Selecting one of the films that contain niobium by its surface energy

The task: find, among 10 films that contain niobium, one with a surface energy of 0.7 J/m², to within 0.1 J/m². Each candidate is calculated separately with PET-MAD-S 1.6+D3(BJ) in UPET.

From earlier calculations, the mean nearest-neighbour distance of each candidate is known:

\begin{tabular}{lrrr}
\hline
candidate & crystal structure & film & mean nearest-neighbour distance (Å) \\
\hline
NbNO(110) & I4\_1md & 5.6 Å & 1.88 \\
MgNb2S4(001) & Pnnm & 6.7 Å & 2.40 \\
NbVO5(100) & Pmn2\_1 & 5.6 Å & 1.72 \\
NbAs(110) & I4\_1md & 6.1 Å & 2.55 \\
NbAlO4(100) & C2/m & 11.7 Å & 1.86 \\
NbVBi2O8(100) & I-4m2 & 7.4 Å & 1.85 \\
NbO2(110) & I4\_1/a & 3.4 Å & 1.93 \\
LaNbO4(101) & I4\_1/a & 9.7 Å & 1.94 \\
NbP(110) & I4\_1md & 5.9 Å & 2.45 \\
Ba2LaNbO6(010) & C2/m & 12.3 Å & 2.15 \\
\hline
\end{tabular}

Earlier results for films that contain niobium show that a larger mean nearest-neighbour distance mostly goes with a higher surface energy. This guides the choice.

1. The first candidate is LaNbO4(101). Its surface energy comes out at 1.2 J/m².
2. Too high. We move to a smaller mean nearest-neighbour distance and pick NbVO5(100), whose mean nearest-neighbour distance is 1.72 Å. This gives 0.7 J/m².

The result is within the tolerance of the target. We have found the crystal.